## A mean nearest-neighbour distance to order: choosing from crystals of space group P2/m

Among 11 crystals of space group P2/m, I looked for a mean nearest-neighbour distance of 1.9437 Å to within 0.0400 Å, calculating one candidate at a time with PBEsol in VASP. For every candidate, the mean atomic mass is already known:

```
candidate    mean atomic mass (u)
Hf3NbO8                        63
Co4NiCu2Pt                     77
CoNi2Pt3                      127
ZrHf3Sn4S16                    67
NaMgHI2                        60
Pb6TeSe2S3                    135
ZrSi2GeO8                      29
Cr3WSb4                       103
Cd6Te5Se                      116
CuAu3Si4                       96
MnNiPd2O4                      49
```

Earlier results offer a useful hint for crystals of space group P2/m. Those with a higher mean atomic mass mostly also have a larger mean nearest-neighbour distance, so I chose with that in mind. The first candidate is ZrSi2GeO8, and its mean nearest-neighbour distance comes out as 1.8322 Å. Falling short of the target, I turned to a crystal with a higher mean atomic mass, NaMgHI2 at 60 u. It gives 2.6350 Å. Since the value is too high, I chose MnNiPd2O4, with a mean atomic mass of 49 u, which is lower. The result is 1.9351 Å. This is the crystal I was looking for, and the search ends after three runs.